Which share of Ti replaced by V gives TiC (rock salt) a lattice parameter a of 4.21 Å, to a tolerance of 0.01 Å? Runs with PET-MAD-S 1.6 in UPET 0.3.1 settle the question. Results can be obtained at 0, 33.3, 66.7 and 100 % and at no other setting.

At 33.3 %, the starting point, the result is 4.28 Å.

The value exceeds the target. As one run does not reveal the direction, 0 % is tried next, giving 4.34 Å.

Drawing a straight line through the two latest results gives roughly 72 %. The run is made at 66.7 %, the nearest available, and returns 4.21 Å.

That result lies within the tolerance, and the search is complete.